For TaWC2 (R-3m), the task is to tune the shear strain between [11-20] and [0001] until the mean nearest-neighbour distance is 2.1712 Å to within 0.0020 Å. The calculations were done with LDA in VASP 6.6.1. Keep in mind that runs are only possible at 0, +1.12, +2.25 and +3.38 %, so the answer has to be one of those settings.

The first setting tried is +3.38 %, which gives 2.1521 Å.

That first value was too low, and because it came from the setting at the edge of the range, there's just one direction left to try. +1.12 % came next and gave 2.1723 Å. That meets the target: +1.12 % gives 2.1723 Å, against 2.1712 Å, after two runs.